Among 9 crystals that contain gallium, one with an effective electron mass of 0.17 mₑ is sought. The tolerance is 0.01 mₑ. Candidates are calculated one after another with PBE in Quantum ESPRESSO. For each candidate, the band gap is already known from previous calculations. The table collects these values.

| candidate | structure | band gap (eV) |
|---|---|---|
| AlGaSbAs | Cm | 0.34 |
| Al2Ga3P5 | I-4m2 | 1.57 |
| Al5GaN6 | P3m1 | 3.34 |
| Al2GaInSiO8 | Cm | 2.22 |
| YGaN2 | I4_1/amd | 1.66 |
| ScGa3O6 | R3 | 3.11 |
| AlGaS3 | R3c | 1.38 |
| YGa5N6 | P3m1 | 1.54 |
| Al2GaAs3 | P3m1 | 0.93 |

Within crystals that contain gallium, the effective electron mass is mostly larger where the band gap is larger. This rule from earlier results directs the search. AlGaSbAs is calculated first. It gives 0.05 mₑ. The result is too low. So the search turns to a larger band gap. The choice is AlGaS3, at 1.38 eV. Its result is 0.15 mₑ. A linear estimate from the last two results gives a band gap of about 1.59 eV. The closest remaining candidate is Al2Ga3P5, with 1.57 eV. Its result is 0.31 mₑ. The straight line through the last two results points to a band gap of about 1.40 eV. The next candidate is YGa5N6, at 1.54 eV. Its value is 0.17 mₑ. The tolerance is met. The search ends after four runs.